Among 9 crystals with the cubic perovskite structure, a crystal with a net spin moment per atom of 0.67 μB, within 0.03 μB, is sought. Calculations with r2SCAN+rVV10 in VASP 6.6.1 are carried out for one candidate after another.

For each candidate, the volume per atom had already been calculated. These values are collected in the table below.

| candidate | volume per atom (Å³) |
|---|---|
| LaFeTe3 | 28.57 |
| SrCrO3 | 11.08 |
| RuBiO3 | 12.27 |
| VAlO3 | 9.22 |
| KNiF3 | 12.68 |
| MnBiO3 | 11.50 |
| SrMnO3 | 10.89 |
| KCoF3 | 12.96 |
| BaRuO3 | 13.05 |

Among crystals with the cubic perovskite structure, a larger volume per atom has mostly been found together with a larger net spin moment per atom in earlier results, and the selection was guided accordingly. The search begins with BaRuO3, which gives 0.46 μB. A crystal with a larger volume per atom is required, as the last value is too low. LaFeTe3, whose volume per atom is 28.57 Å³, yields 0.67 μB. The target of 0.67 μB is matched within the tolerance by this crystal, and the search was closed after two runs.